## B6P (R-3m): reaching a target maximum zone-centre phonon frequency without LO shift by varying the biaxial strain in the (0001) plane

The task is to find the biaxial strain in the (0001) plane at which B6P (R-3m) has a maximum zone-centre phonon frequency without LO shift of 1076.6 cm⁻¹. A deviation of 3.0 cm⁻¹ is allowed. Each run uses PBEsol in GPAW. Settings in between cannot be run. The allowed settings are -1.2, 0, +1.2 and +2.4 %.

The first run is at 0 %. It gives 1059.2 cm⁻¹.

The value is too low. To find the direction, we try +1.2 %. This gives 1041.0 cm⁻¹.

The last two runs give a linear estimate of about −1.1 %. The nearest available setting is −1.2 %. There we get 1077.3 cm⁻¹.

The value lies within the tolerance. We stop after three runs.